We search 13 crystals of four elements for a formation energy of -1.6926 eV/atom, allowing a tolerance of 0.1000 eV/atom. Each candidate is treated individually with Quantum ESPRESSO at the PBEsol level. Previously calculated values of the mean nearest-neighbour distance are available for all candidates and are reported in the table that follows.

| candidate | structure | mean nearest-neighbour distance (Å) |
|---|---|---|
| Ga4InSb3As2 | I-4m2 | 2.5728 |
| Ta2W3MoC6 | Cm | 2.1938 |
| ScAl2GaN4 | I-4 | 1.9296 |
| Ba2HfTiO6 | Amm2 | 2.1184 |
| CsTiTlF6 | P3m1 | 2.1074 |
| Al2In2BAs5 | Cm | 2.3455 |
| ScNbSi2O8 | I-4m2 | 1.7024 |
| Zn3Al2Ge3N8 | Cmm2 | 1.8572 |
| AlIn2Sb2N | Imm2 | 2.4094 |
| Zr2HfTa2N5 | R-3m | 2.2175 |
| Li4Si2PN3 | Amm2 | 1.8156 |
| Ti3Co3Si2Ge | P-62m | 2.3931 |
| AlGa2BN4 | P-42m | 1.7415 |

As earlier results for crystals of four elements show, candidates whose mean nearest-neighbour distance is larger usually have a formation energy that is higher as well. The search is steered by this trend.

The first candidate is Ga4InSb3As2, with a calculated formation energy of -0.1334 eV/atom.

The result being too high, the search proceeds to Zr2HfTa2N5, whose mean nearest-neighbour distance of 2.2175 Å is smaller. It returns -1.6311 eV/atom.

With this result, the desired crystal has been found after two runs in total.